Sought: which of 13 crystals of space group P3m1 has a maximum zone-centre phonon frequency without LO shift of 680 cm⁻¹, within 20 cm⁻¹. The maximum zone-centre phonon frequency without LO shift is calculated with PET-MAD-S 1.6 in UPET, one candidate at a time. Values of bulk modulus from earlier calculations are given for each candidate in the table below.

```
candidate   bulk modulus (GPa)
NbWSiC                   241.0
In6SbAs3N2                64.9
ZnHgTeSe                  47.1
Ga3In2BSb6                48.9
Zn4TeSeS2                 62.7
In3SbAsP                  53.1
TiWC                     241.6
Zn2CdTe2Se                45.3
AlCu2Ag                  120.2
ZrNbN2                   230.1
NbGaN2                   213.9
In4Sb2AsP                 50.5
YGa2InN4                 143.2
```

The choice was guided by earlier results for crystals of space group P3m1: where the bulk modulus is higher, the maximum zone-centre phonon frequency without LO shift is mostly higher as well.

First candidate: In3SbAsP. Result: 301 cm⁻¹. The result is too low, so a crystal with a higher bulk modulus is taken next: NbGaN2, with 213.9 GPa. It gives 722 cm⁻¹. To bring the result down, AlCu2Ag is calculated next, with a lower bulk modulus of 120.2 GPa. It gives 278 cm⁻¹. Since the last value falls short of the target, a candidate with a higher bulk modulus is chosen. YGa2InN4 (143.2 GPa) gives 681 cm⁻¹. This crystal matches the target, so the search is stopped. Total: four runs.